To establish the share of W replaced by Te at which the density of W3MoO12 (P4/mmm) equaled 5.9 g/cm³ to within 0.1 g/cm³, a series of PBEsol calculations was run in VASP. Only the settings 0, 33.3, 66.7 and 100 % were available for the calculations.

A first calculation was performed at 66.7 % and yielded 5.6 g/cm³. The result fell short of the target. Since one run could not indicate the direction, a further run followed at 100 %, which gave 5.1 g/cm³. A linear estimate based on the last two runs gave about 47 %, and the next calculation was made at the nearest setting, 33.3 %. It gave 5.9 g/cm³. This met the target of 5.9 g/cm³ within the tolerance, completing the search after three runs.